The search covers 10 crystals that contain zinc. Target: a volume per atom of 18.479 Å³, tolerance 0.400 Å³. Each candidate is calculated separately with PET-OMat-S+D3(BJ) in UPET 0.3.1. For guidance, the already known mean atomic mass of the candidates is tabulated below.

```
candidate    structure  mean atomic mass (u)
ZnAl2O4         spinel                  26.2
Zn2CdS3           P3m1                  56.6
Cs6ZnSnSe6          Cm                 104.0
Mg4Zn4TeSe7         Pm                  64.9
ZnCd3Se2S2        Pmm2                  78.1
Zn2CdS3           Imm2                  56.6
Zn2CdSe3          P3m1                  80.0
Zn2SO               Cm                  44.7
ZnS           wurtzite                  48.7
Zn3CdSeS3          R3m                  60.5
```

Earlier results for crystals that contain zinc show that a higher mean atomic mass mostly goes with a larger volume per atom. This guides the choice among crystals that contain zinc.

First run: ZnCd3Se2S2, giving 25.299 Å³. To bring the value down, a crystal with a lower mean atomic mass is taken: Zn2CdS3 (P3m1), at 56.6 u. Its result is 21.262 Å³. By a linear estimate from the last two results, the target lies at a mean atomic mass near 41.8 u. Zn2SO, at 44.7 u, is the closest remaining candidate and gives 15.410 Å³. A straight line through the last two results places the target at a mean atomic mass of about 50.9 u. Of the remaining candidates, ZnS is nearest, at 48.7 u, and gives 19.478 Å³. After four runs, the search ends with no crystal found. On the evidence and the guiding rule, the required mean atomic mass lies between 44.7 u and 48.7 u, and no remaining candidate has a mean atomic mass in that range. The nearest value obtained was that of ZnS, 19.478 Å³.